To find the pressure at which HfTi3Si6Ge2 (P2) has a lattice parameter b of 8.2817 Å (within 0.0100 Å), I did a series of PET-OMAD-S runs with UPET. Bear in mind that the only settings available for runs are 0, 3, 6 and 12 GPa.

I started at 0 GPa, which gave 8.3631 Å. Because pressure usually shortens the lattice parameters, a value that is too high tells you which side of the range to search. I therefore went to 6 GPa and got 8.2174 Å. Drawing a straight line through the last two results gives about 3.4 GPa for the target. The closest setting I could use was 3 GPa, and there the result was 8.2862 Å. That falls within the tolerance, so no further runs were needed.